Problem: at which biaxial strain in the (0001) plane does the mean nearest-neighbour distance of Ta2N (P-31m) reach 2.134 Å, to within 0.001 Å? We answer this with PBEsol calculations in VASP. Keep in mind that calculations are available only at -1.5, -0.75, 0, +0.75 and +1.5 %, so the answer has to be one of these settings.

At 0 %, the first calculation yields 2.138 Å. So far the result is too high. Recall that stretching a crystal usually moves its atoms apart. Following that, we try −1.5 % next and obtain 2.129 Å. From the last two runs, a linear estimate gives roughly −0.67 %. The closest available choice is −0.75 %, where we find 2.134 Å. The target is met within the tolerance, and the search is complete.